This search looked for an ionisation energy of 4.620 eV, within 0.100 eV, among 8 films that contain silicon. The ionisation energy was computed candidate by candidate with RPBE in GPAW. All structures were taken from prior relaxations with PBE.

Values of band gap for all candidates were available from earlier calculations and are tabulated below.

```
candidate       crystal structure             film  band gap (eV)
ZrSiO4(001)                I4_1/a            8.0 Å          3.826
SiGeN2O(001)                 P2_1            9.7 Å          2.587
SnSiO4(010)                  Cmmm           13.0 Å          1.460
ZnSiN2(100)                Pna2_1            7.9 Å          2.023
TiSiC2(11-20)                P3m1            8.1 Å          1.011
SiGeSn2(11-20)                R3m  4.3 Å, H-capped          1.820
SiCO4(110)                 C222_1            4.5 Å          6.697
SiO2(010)                      Cc            4.4 Å          5.880
```

Among films that contain silicon, a larger band gap had mostly gone with a higher ionisation energy in earlier results. The search used this as a guide, within films that contain silicon only.

1. For SiO2(010), the first candidate, the result was 7.859 eV.
2. Too high. A smaller band gap was sought, and SnSiO4(010), at 1.460 eV, gave 7.129 eV.
3. Since the value exceeded the target, TiSiC2(11-20) was chosen for its smaller band gap of 1.011 eV. Its result was 4.189 eV.

The search ended without a match. Based on the results so far and the rule that guided the search, the wanted crystal was expected to have a band gap between 1.011 eV and 1.460 eV, but no untried candidate fell in that range. The closest result was that of TiSiC2(11-20), at 4.189 eV.